## Tuning the mean nearest-neighbour distance of Ni3PtSi3Ge (Pm) by biaxial strain in the (001) plane

At which biaxial strain in the (001) plane does Ni3PtSi3Ge (Pm) reach a mean nearest-neighbour distance of 2.349 Å, within 0.001 Å? We answer this with PBE calculations in CP2K. Runs can only be done at -0.8, 0, +0.8 and +1.6 %.

A first run at 0 % returns 2.345 Å.

It is known that stretching a crystal usually moves its atoms apart. As the current value is too low, the search moves to +1.6 % and obtains 2.352 Å.

Next, a linear estimate: about +0.91 %. The nearest available setting is +0.8 %, and it gives 2.349 Å.

This lies within the tolerance of the target, so the search ends after three runs.

The runs described above are listed below in the order they were made.

| strain (%) | mean nearest-neighbour distance (Å) |
|---|---|
| 0 | 2.345 |
| 1.6 | 2.352 |
| 0.8 | 2.349 |